Which biaxial strain in the (001) plane gives Sn (diamond) the mean nearest-neighbour distance we want?

Using MACE-MPA-0 in MACE 0.3.16, I look for the biaxial strain in the (001) plane at which the mean nearest-neighbour distance of Sn (diamond) equals 2.8509 Å, within 0.0007 Å. Keep in mind that the calculations cover just -1, -0.5, 0, +0.5 and +1 %. Values in between were not computed.

I begin with 0 %, which yields 2.8542 Å.

With the value too high, I look at what we know: stretching a crystal usually moves its atoms apart. This points me to −1 %, and that run gives 2.8469 Å.

A straight line through the last two runs reaches the target at about −0.45 %. The nearest setting available is −0.5 %, and it gives 2.8505 Å.

Close enough: the search finishes here, after three runs in total.